The task is to find the biaxial strain in the (100) plane at which BaSrF4 (P4/mmm) has a band gap of 6.355 eV, within 0.007 eV. The runs use PBEsol+SOC in FLEUR. The crystal structures were relaxed beforehand with a different method, PBE. The calculations can be done at -1, 0, +1 and +2 % and at no other setting.

At +2 %, the first run gives 6.215 eV. A value that is too low at an end setting leaves one direction open. The search takes that direction. 0 % gives 6.314 eV. A straight line through the last two runs reaches the target at about -0.8 %. The nearest available setting is -1 %. It gives 6.352 eV. The tolerance is met. The search stops here.